**Which of the crystals that contain aluminium comes closest to the wanted minimum direct gap**

The search concerns 10 crystals that contain aluminium. The aim is to find one with a minimum direct gap of 1.32 eV ± 0.09 eV, calculating the candidates one at a time with PBEsol in Quantum ESPRESSO. The volume per atom of each candidate is known from earlier calculations and is listed below.

| candidate | structure | volume per atom (Å³) |
|---|---|---|
| SrTiAl2O6 | R32 | 10.0 |
| Cs2AlInH6 | Fm-3m | 16.0 |
| SrAlSiH | P3m1 | 18.4 |
| Al5GaSb6 | P-4m2 | 29.0 |
| Na2LiAlF6 | Fm-3m | 10.6 |
| AlGaB2N4 | Amm2 | 8.2 |
| YAl4GaN6 | P3m1 | 11.7 |
| Al2Ga3As2P3 | Imm2 | 21.2 |
| AlIn3As2P2 | Cm | 25.3 |
| Sc2AlGa2N5 | R-3m | 9.9 |

For crystals that contain aluminium, earlier results indicate that the minimum direct gap is mostly smaller where the volume per atom is larger. This serves as a guide.

The first candidate is Al5GaSb6. Its minimum direct gap comes out as 0.93 eV.

Since the value is too low, the search moves to a smaller volume per atom. AlIn3As2P2, with 25.3 Å³, gives 0.55 eV.

The value for AlIn3As2P2 went against the rule of thumb, away from the target. This shows that the volume per atom does not account for everything. The search carries on. To raise the value, a candidate with a smaller volume per atom is taken: SrAlSiH, at 18.4 Å³. The result is 1.29 eV.

The target was 1.32 eV. This crystal meets it within the tolerance, so the search stops here.